The question addressed is which strain along [111] under uniaxial stress brings the minimum direct gap of Y2Ge2O7 (Fd-3m) to 3.05 eV, within 0.01 eV. Answers are obtained from PBE calculations carried out in VASP 6.6.1. Calculations are available only at the following settings: -1.2, 0, +1.2 and +2.4 %.

A first calculation is made at 0 % and returns 3.19 eV.

This is above the target, and a single run does not show in which direction to move. A second run is therefore made at -1.2 %, giving 3.24 eV.

According to a linear estimate based on the last two runs, the target should be met at about +3.4 %. At +2.4 %, the nearest setting that can be used, the result is 3.05 eV.

The target of 3.05 eV is thereby met within the tolerance, and the search stops here.